At which share of S replaced by Te does the density of MgCd2S3 (Imm2) come to 3.91 g/cm³, within 0.06 g/cm³? To answer this, PET-MAD-S 1.6 calculations are run in UPET 0.3.1 at several settings. No run can be made at settings other than 0, 33.3, 66.7, 83.3 and 100 %.

A first run is made at 66.7 %. It gives 4.83 g/cm³. That is higher than needed. To find out which way to go, a second run is made at 100 %, with the result 5.05 g/cm³. The last step went the wrong way, so the next run is at 33.3 %, on the other side. It gives 4.46 g/cm³. The direction was right, and the next run goes further along it, to 0 %. The result there is 3.92 g/cm³. With this result inside the tolerance, the workflow stops, having used four runs in total.